Finding a target elastic constant C33 among crystals that contain aluminium

Among 12 crystals that contain aluminium, one with an elastic constant C33 of 80.05 GPa, within 9.00 GPa, is sought. Calculations use PET-OMAD-S in UPET 0.3.1, for one candidate at a time. The formation energy of each candidate is known from earlier calculations. The values are listed below.

```json
[
  {"candidate": "AlAgSi", "structure": "P4/nmm", "formation energy (eV/atom)": 0.1477},
  {"candidate": "Ti2NbAl10W3", "structure": "P4mm", "formation energy (eV/atom)": -0.2052},
  {"candidate": "Al2GaInN4", "structure": "P-42m", "formation energy (eV/atom)": -0.8478},
  {"candidate": "BaAl2", "structure": "P4/nmm", "formation energy (eV/atom)": -0.2383},
  {"candidate": "Al6SbAs4P", "structure": "R3", "formation energy (eV/atom)": -0.3846},
  {"candidate": "Sc5AlN6", "structure": "P31m", "formation energy (eV/atom)": -1.8263},
  {"candidate": "Al2B6AsP7", "structure": "P3m1", "formation energy (eV/atom)": -0.2241},
  {"candidate": "InAlN2", "structure": "R3m", "formation energy (eV/atom)": -0.6410},
  {"candidate": "Al2GaSbN4", "structure": "P-42m", "formation energy (eV/atom)": -0.4640},
  {"candidate": "AlInBiAs", "structure": "R3m", "formation energy (eV/atom)": -0.0653},
  {"candidate": "TiNbAlC", "structure": "P-6m2", "formation energy (eV/atom)": -0.6892},
  {"candidate": "Al4Bi2SbAs", "structure": "P-42m", "formation energy (eV/atom)": -0.0479}
]
```

Earlier results for crystals that contain aluminium show that those with a higher formation energy mostly have a lower elastic constant C33. This guides the choice of candidate.

We start with Al6SbAs4P. The calculated elastic constant C33 is 135.39 GPa. The result is too high. We turn to a higher formation energy and choose AlInBiAs (-0.0653 eV/atom). It yields 83.67 GPa. This meets the target of 80.05 GPa, so the search ends here.